# Adjustment of pressure to reach the required density of Ce2YScO6 (P3m1)

At which pressure does the density of Ce2YScO6 (P3m1) come to 6.60 g/cm³, within 0.02 g/cm³? PBEsol calculations in VASP were used to find out. The calculations could be set up at 0, 2, 4, 6 and 8 GPa and at no other settings.

The search started at 4 GPa, which gave 6.45 g/cm³. It was known that pressure raises the density. As the current value was too low, the search moved to 8 GPa, which gave 6.61 g/cm³. The tolerance was met, and the search ended here.